## Adjustment of the strain along [100] under uniaxial stress to reach a chosen volume per atom for ZnAl6Pd (Pmmm)

For ZnAl6Pd (Pmmm), we look for the strain along [100] under uniaxial stress giving a volume per atom of 15.730 Å³, accepting results within 0.007 Å³. The calculations use PBE in CP2K. Calculations can be carried out only at -3, -2, -1 and 0 %, so any answer is restricted to these settings.

The first run, at 0 %, gives 15.814 Å³.

Because stretching a crystal usually gives it more volume and the current value is too high, the workflow selects -2 % as the next setting. It returns 15.731 Å³. This meets the target of 15.730 Å³ within the tolerance, which concludes the search.